In this exercise we ask at which biaxial strain in the (001) plane the volume per atom of SiSn (Cm) reaches 21.26 Å³, within 0.02 Å³. We answer the question with PBEsol calculations in GPAW. You are limited to the settings 0, +1, +2 and +3 %, and no runs can be made at values in between.

As a starting point we take +3 %, and the result is 21.57 Å³.

Since the value is too high and stretching a crystal usually gives it more volume, there is no need to test settings on the other side. The next run, at +1 %, produces 21.26 Å³. Since the value now falls within the tolerance, no further runs are needed, and the search finishes after two runs.